Target: an effective hole mass of 2.0 mₑ within 0.1 mₑ. Candidates: 14 crystals that contain germanium. Calculations: PBEsol, GPAW, one at a time. Band gap of the candidates, from earlier calculations:

```
candidate	band gap (eV)
HfGeO4 (P-42_1m)	2.4
TiGe3O8 (P2/m)	1.3
Os4Si3Ge (R3)	0.4
Si10Ge5Sn (P1)	0.4
ZrTi2GeO8 (I-4m2)	1.8
TiGe2SnO6 (R3m)	1.5
Hf2GeSnO8 (Cmmm)	1.9
Rb2GeSe3 (C2/m)	1.4
SiGe5 (Imm2)	0.3
TiSiGe2O8 (Pmmn)	1.6
LuYSiGeO7 (P1)	4.3
GeSnTeS3 (P1)	1.2
SrCa2Ga3Ge3H3 (R3)	0.3
SiGe2 (I-4m2)	0.4
```

In earlier results for crystals that contain germanium, the effective hole mass is mostly larger where the band gap is larger. This is used to select among the candidates. First, Si10Ge5Sn. Result: 0.2 mₑ. The result falls short of the target. Next: HfGeO4, whose band gap is larger (2.4 eV). Result: 1.9 mₑ. The result matches the target 2.0 mₑ, so this is the crystal looked for. The search stops after two runs.